The question is at which biaxial strain in the (001) plane the minimum direct gap of AlInAsP (Pmm2) reaches 0.931 eV, within 0.007 eV. Calculations with PBE in VASP provide the answer. Only the settings -3, -1.5, 0, +1.5 and +3 % can be examined, as the runs are restricted to these values.

Starting at 0 %, the calculation gives 0.885 eV. The value is too low, but the direction of the required change is not yet known. A calculation at +3 % gives 0.798 eV.

Drawing a straight line through the last two points suggests a setting of about -1.6 %. The calculation at -1.5 %, the nearest possible value, gives 0.915 eV. The last step went in the right direction but not far enough, so the next calculation is made further on, at -3 %. It gives 0.933 eV. This lies within the tolerance, and the search ended there.

The following table gathers all of the runs described above, arranged in the order in which they were made.

```
strain (%)  minimum direct gap (eV)
0                             0.885
3                             0.798
-1.5                          0.915
-3                            0.933
```